For TiPdSi2 (Pmn2_1), the biaxial strain in the (001) plane is sought at which the mean nearest-neighbour distance equals 2.497 Å, within 0.004 Å. Calculations with PBE, carried out in CP2K, provide the answer. The available settings are restricted to -4.5, -3, -1.5 and 0 %, and no intermediate values can be computed.

Starting at -1.5 %, one obtains 2.527 Å. The value obtained so far is too high. Since stretching a crystal usually moves its atoms apart, the next run is made at -3 %, which gives 2.498 Å. This value lies within the tolerance, so no further runs are needed.